A crystal with a target maximum gap near the Fermi level from a set of point defects in crystals that contain cadmium

Target: a maximum gap near the Fermi level of 0.82 eV, within 0.04 eV, among 10 point defects in crystals that contain cadmium. Each candidate is calculated in turn with r2SCAN in GPAW 26.7.0. Earlier calculations provide the changes in volume per atom below for the candidates.

| candidate | crystal structure | defect | change in volume (%) |
|---|---|---|---|
| CdTe | zinc blende | 25% Si | -6.475 |
| ZnCdO2 | P3m1 | 11.1% Mg | 0.123 |
| CdGeP2 | I-42d | Se-doped, cell of 32 atoms | 1.719 |
| CdP2 | I4_122 | S-doped, cell of 24 atoms | 1.302 |
| BeCdGe2P4 | I-4 | Hg-doped, cell of 40 atoms | 0.003 |
| CdAs2 | I4_122 | Bi-doped, cell of 24 atoms | 1.981 |
| Zn5CdS6 | P3m1 | P-doped, cell of 36 atoms | -0.097 |
| Cd3Te2Se | P31m | 8.33% As | -1.382 |
| MgCd3Se2S2 | Cmm2 | In-doped, cell of 32 atoms | 1.725 |
| ZnCdTeSe | Pmm2 | 25% In | 2.091 |

Among point defects in crystals that contain cadmium, a larger change in volume per atom has mostly gone with a smaller maximum gap near the Fermi level in earlier results. The search uses this as a guide.

The maximum gap near the Fermi level of Hg-doped BeCdGe2P4, the first candidate, comes out as 1.21 eV. This is too high, so a crystal with a larger change in volume per atom is next: Bi-doped CdAs2, at 1.981 %. It gives 0.51 eV. A straight line through the last two points meets the target at a change in volume per atom of about 1.105 %, so S-doped CdP2 (1.302 %) is next. It gives 0.85 eV. The result is within tolerance, and the search ends with this crystal after three runs.